Among 12 crystals that contain iodine, the crystal with a maximum zone-centre phonon frequency without LO shift of 123.3 cm⁻¹, within 7.0 cm⁻¹, was searched for by calculating candidates individually with LDA in VASP 6.6.1.

The table below gives the volume per atom of every candidate as known from previous calculations.

| candidate | structure | volume per atom (Å³) |
|---|---|---|
| CsBa2PI2 | P-6m2 | 40.489 |
| RbPbIBrCl | Pmmm | 39.516 |
| Na3ICl2 | P-6m2 | 24.152 |
| Rb2ICl | R-3m | 38.254 |
| NaIO4 | I4_1/a | 12.775 |
| NaICl2 | R-3m | 27.282 |
| Ca2AsI | R-3m | 28.494 |
| Mg2IBr3 | P-6m2 | 31.183 |
| CdHgAsI | R3m | 31.806 |
| Rb3ICl2 | P-6m2 | 36.199 |
| InAgAsI | R3m | 29.770 |
| Cs2SnPbI6 | P4/m | 44.084 |

Earlier data for crystals that contain iodine suggest that the volume per atom and the maximum zone-centre phonon frequency without LO shift vary in opposite directions: where the volume per atom is larger, the maximum zone-centre phonon frequency without LO shift is mostly lower. The choice of candidates followed this pattern. The first candidate, Na3ICl2, gave a maximum zone-centre phonon frequency without LO shift of 239.3 cm⁻¹. Since the value was too high, InAgAsI was calculated next, its volume per atom of 29.770 Å³ being larger. The result was 224.3 cm⁻¹. To lower the value, a candidate with a larger volume per atom was selected. Rb3ICl2, with 36.199 Å³, gave 164.7 cm⁻¹. Linear estimation from the two most recent results points to a volume per atom of about 40.665 Å³. Among the remaining crystals, CsBa2PI2, with 40.489 Å³, is closest and gave 228.2 cm⁻¹. The result for CsBa2PI2 moved away from the target, contrary to the rule of thumb, which indicates that the volume per atom is not the only factor. The search was nevertheless continued. With the result above the target, the search moved to Cs2SnPbI6, whose volume per atom is larger at 44.084 Å³, and obtained 118.7 cm⁻¹. As the value lies within the tolerance, this is the crystal sought, found after five runs.